The goal is a substitution energy of 1.022 eV, within 0.100 eV, among 9 point defects in crystals that contain carbon. We calculate candidates one by one with SevenNet-l3i5 in SevenNet 0.13.0.

Earlier calculations give the change in volume per atom for every candidate, as the following table shows.

<table>
<tr><th>candidate</th><th>crystal structure</th><th>defect</th><th>change in volume (%)</th></tr>
<tr><td>Si3Ge2C</td><td>P3m1</td><td>As-doped, cell of 24 atoms</td><td>0.8</td></tr>
<tr><td>Nb2PC</td><td>P6_3/mmc</td><td>N-doped, cell of 32 atoms</td><td>−0.4</td></tr>
<tr><td>HfNbCN</td><td>R3m</td><td>W-doped, cell of 28 atoms</td><td>−0.1</td></tr>
<tr><td>Si4SnC5</td><td>P3m1</td><td>As-doped, cell of 40 atoms</td><td>3.0</td></tr>
<tr><td>YTaC2</td><td>R-3m</td><td>N-doped, cell of 28 atoms</td><td>−0.3</td></tr>
<tr><td>ThB2C</td><td>R-3m</td><td>P-doped, cell of 24 atoms</td><td>2.6</td></tr>
<tr><td>Mo2C</td><td>P-31m</td><td>N-doped, cell of 27 atoms</td><td>−0.1</td></tr>
<tr><td>Si5SnC6</td><td>P3m1</td><td>Al-doped, cell of 48 atoms</td><td>−1.6</td></tr>
<tr><td>Si6GeC</td><td>P3m1</td><td>As-doped, cell of 32 atoms</td><td>−0.1</td></tr>
</table>

We choose candidates using a trend from earlier results for point defects in crystals that contain carbon: where the change in volume per atom is larger, the substitution energy is mostly higher.

First comes N-doped Mo2C, with a result of −0.601 eV.

This is too low, so we move to a crystal with a larger change in volume per atom: As-doped Si3Ge2C, with 0.8 %. It gives −0.040 eV.

From the last two points, a straight line gave about 2.5 % for the change in volume per atom at the target. P-doped ThB2C, with 2.6 %, was nearest among those left and gave 0.257 eV.

Since the value is too low, we try As-doped Si4SnC5, which has a larger change in volume per atom (3.0 %). It gives 1.015 eV.

This crystal matches the target of 1.022 eV, and the search ends.